Matching a wanted band gap within a set of crystals that contain tin

Which of 8 crystals that contain tin has a band gap of 3.0 eV, within 0.1 eV? The band gap is calculated for one candidate at a time, with revPBE in Quantum ESPRESSO. Relaxation of the structures was done earlier, with PBE. The candidates and their known mean atomic masses are listed below.

| candidate | mean atomic mass (u) |
|---|---|
| MgSnO3 (C2/m) | 38 |
| Ba2TiSnO6 (Fm-3m) | 54 |
| Ni3Sn3Sb (Cm) | 93 |
| Cd3Pt3Sn2 (Pmm2) | 145 |
| MgCdSn2O6 (Cm) | 47 |
| SrSnO3 (P4/mbm) | 51 |
| SnSiO4 (C2) | 35 |
| SnO2 (P3_121) | 50 |

Earlier results for crystals that contain tin show a trend. Those with a higher mean atomic mass mostly have a smaller band gap. We use this to guide the choice.

Ba2TiSnO6 is the first candidate. It gives 2.7 eV.

This is too low, so the next candidate has a lower mean atomic mass: MgCdSn2O6, with 47 u. It gives 1.4 eV.

This goes against the rule of thumb. MgCdSn2O6 moved the result away from the target, so other factors besides the mean atomic mass matter. The search continues. Since the value is too low, we move to a lower mean atomic mass. The candidate is SnSiO4 (35 u), which gives 3.0 eV.

This matches the target of 3.0 eV. The search stops with this crystal.